Which of 13 crystals of four elements has a density of 9.69 g/cm³, within 0.10 g/cm³? The density is calculated with PBE+D3(BJ) in GPAW, one candidate at a time. The mean atomic mass is already known for each candidate and is listed below.

| candidate | structure | mean atomic mass (u) |
|---|---|---|
| VSn2Se3S3 | Cm | 69 |
| NbSbP2Cl2 | P-6m2 | 58 |
| HfTaSe2S2 | P2/m | 97 |
| Ga3InSe2S2 | Pm | 68 |
| WMo3Se2S6 | Pm | 68 |
| ScVAs2Cl2 | Pm | 53 |
| WMo2Se3S3 | Cm | 79 |
| NbSbP2Cl2 | P3m1 | 58 |
| Nb2AsPS6 | Cm | 48 |
| AlInTeSe | Pm | 87 |
| Re2TeSe2S | P3m1 | 115 |
| Ti2TeSe2S | P3m1 | 69 |
| Cd3Bi2S2Cl8 | C2/m | 74 |

Earlier results for crystals of four elements show that those with a higher mean atomic mass mostly have a higher density. This guides the choice of candidates.

First, Ga3InSe2S2 is calculated, giving 4.65 g/cm³. The result falls short of the target, so the search turns to a higher mean atomic mass. With Re2TeSe2S, whose mean atomic mass is 115 u, the value is 9.69 g/cm³. This matches the target of 9.69 g/cm³ within the tolerance, so the search is complete.